Dependence of the mean nearest-neighbour distance of CeAl2PbO6 (R32) on biaxial strain in the (0001) plane

Using SevenNet-l3i5 in SevenNet, we search for the biaxial strain in the (0001) plane at which CeAl2PbO6 (R32) has a mean nearest-neighbour distance of 1.9906 Å, to within 0.0020 Å. Calculations are available only at -3.6, -2.4, -1.2 and 0 %.

At 0 %, the first calculation yields 2.0180 Å. The value so far is too high. Since stretching a crystal usually moves its atoms apart, the next run used -2.4 %, which gave 1.9911 Å. The result meets the target of 1.9906 Å within the tolerance, ending the search after two runs.